Adjusting the share of Y replaced by In to reach a set lattice parameter c in Y2O3 (P2_1/m)

Using r2SCAN in VASP 6.6.1, we determined the share of Y replaced by In required for the lattice parameter c of Y2O3 (P2_1/m) to equal 9.08 Å within 0.02 Å. Runs are available at 0, 12.5, 75 and 100 % and at no other settings.

The search started at 100 %, where the value obtained was 8.94 Å.

The result at the limiting setting was too low, which left a single direction open for the search. The value obtained with 75 % was 9.08 Å.

With this value inside the tolerance, the search was concluded.